We search 8 crystals of space group P4/mbm for one with a band gap of 0.57 eV within 0.10 eV, calculating the band gap with PBEsol in SIESTA 5.4.2 for one candidate at a time. We collect the volume per atom of the candidates, taken from earlier calculations, in the following table.

| candidate | volume per atom (Å³) |
|---|---|
| Lu2Pd2Sn | 20.33 |
| SrZrO3 | 13.81 |
| WS3 | 30.42 |
| ScAlO3 | 9.40 |
| Zr2WSi2 | 16.75 |
| SrTiO3 | 11.84 |
| KAlF4 | 13.11 |
| Hf2In5 | 22.79 |

For crystals of space group P4/mbm, earlier results link a larger volume per atom to a smaller band gap in most cases, which directs the search.

We start with KAlF4, whose band gap comes out at 7.05 eV. The value exceeds the target, and we choose WS3, whose volume per atom is larger at 30.42 Å³. It gives 0.59 eV. The result identifies this crystal as the one sought.